The task is to find the biaxial strain in the (0001) plane that brings the minimum direct gap of Ga2In2Se3S (P3m1) to 0.39 eV within 0.04 eV. I use PBE+D3(BJ) in SIESTA for each run. I did not relax the structures again, as this had been done beforehand with r2SCAN+D3(BJ). For the calculations, I am limited to -2, -1, 0, +1 and +2 %.

At -2 % I obtain 1.06 eV. Starting from the extreme setting gave a value that is too high, so I move inward to -1 %. The result is 0.85 eV. The straight line through the last two runs crosses the target at about +1.2 %. I therefore calculate at +1 %, the nearest setting, which yields 0.51 eV. A linear estimate from the last two runs puts the target at about +1.7 %. I use the nearest setting, +2 %, and obtain 0.36 eV. That is close enough to the target of 0.39 eV, and I stop.